At what biaxial strain in the (0001) plane does the strain normal to the plane of ZrSiC2 (P3m1) come to 1.302 %, within 0.100 %? I answered this with PBEsol calculations in Quantum ESPRESSO. It should be said that runs could only be carried out at -2, -1, +1 and +2 %, and no intermediate settings were considered.

At +1 %, the first calculation gives -0.643 %.

It is known that a crystal that is stretched in a plane usually gets thinner across it. As the result up to this point was too low, this pointed towards -1 %, which gave 0.626 %.

A linear estimate based on the last two runs gives about -2.1 %. The nearest available setting is -2 %, and there the result is 1.236 %.

This is within the tolerance, so the search ended here.